For PtSnTe4 (P2/m), the aim was to find the strain along [010] under uniaxial stress at which the volume per atom came to 26.77 Å³, to within 0.02 Å³. This was done by calculations with PBE+D3(BJ), using VASP. No settings other than -2, -1, 0, +1 and +2 % could be used for the runs.

At 0 %, the first calculation yielded 26.95 Å³.
So far the result had been too high. It is known that stretching a crystal usually gives it more volume. The search therefore moved to -2 %, and this gave 26.78 Å³.
This lay within the tolerance of the target, and the search ended there after two runs.